The goal here is to find, among 12 crystals that contain molybdenum, a crystal with a formation energy of -0.775 eV/atom, within 0.040 eV/atom. Each candidate is calculated separately with PBEsol in Quantum ESPRESSO 7.5. For every candidate, the mean atomic mass is already known. It is given in the following table.

```
candidate           mean atomic mass (u)
IrMo3 (Pm-3n)                     120.02
ZrMoSiGe (P4/mmm)                  71.97
NbMo3C2N2 (Pmm2)                   54.10
NbMo (R-3m)                        94.43
CuRuMo2 (P4mm)                     89.13
Re6WMo (P-6m2)                    174.63
TaWMo3As5 (P3m1)                  102.72
TaW14Mo (I-42m)                   178.17
ZrMoN2 (Pmm2)                      53.80
ReW2Mo (Ama2)                     162.46
Li12CrMoN8 (P-4m2)                 15.60
ZrTi2MoSi4 (Pmmm)                  49.41
```

In earlier results for crystals that contain molybdenum, the mean atomic mass and the formation energy mostly rise together, so a higher mean atomic mass points to a higher formation energy. This guides the choice.

We begin with IrMo3. Its formation energy comes out as -0.098 eV/atom. The value lies above the target. We therefore choose a crystal with a lower mean atomic mass, namely ZrTi2MoSi4 (49.41 u), which gives -0.481 eV/atom. That is too high. Moving to a lower mean atomic mass, we take Li12CrMoN8, whose mean atomic mass is 15.60 u. Its result is -0.798 eV/atom. This result meets the tolerance, so this crystal is the one we wanted.